# Search over pressure for a chosen density of CoNi2WO6 (R3)

The question was at which pressure the density of CoNi2WO6 (R3) would be 7.42 g/cm³, with a tolerance of 0.02 g/cm³. It was answered by runs with PBE in VASP. Calculations could be carried out only at 0, 2, 4, 6 and 8 GPa.

Starting at 0 GPa, the calculation returned 7.23 g/cm³. It was known that pressure raises the density. As the value was too low, 2 GPa was chosen next, and it gave 7.33 g/cm³. A straight line through the last two runs reached the target at about 3.8 GPa. The nearest available setting, 4 GPa, gave 7.41 g/cm³. The result lay within the tolerance around the target of 7.42 g/cm³, so no further run was made.